## Finding the biaxial strain in the (001) plane at which GeO2 (rutile) reaches a set band gap

At which biaxial strain in the (001) plane does the band gap of GeO2 (rutile) come to 1.57 eV? The tolerance is 0.01 eV. Runs are done with PBE in FLEUR MaX-R8.1. The crystal structures were relaxed beforehand with PBEsol. Calculations can be done for 0, +0.5, +1 and +1.5 % and for no other settings.

Starting point: +1.5 %. Result: 1.50 eV.

Run one was at an extreme setting. The value was below the target. Only one direction is left to search. +0.5 % was tried next. Result: 1.57 eV. The target was 1.57 eV. This result is within the tolerance. No further runs are needed.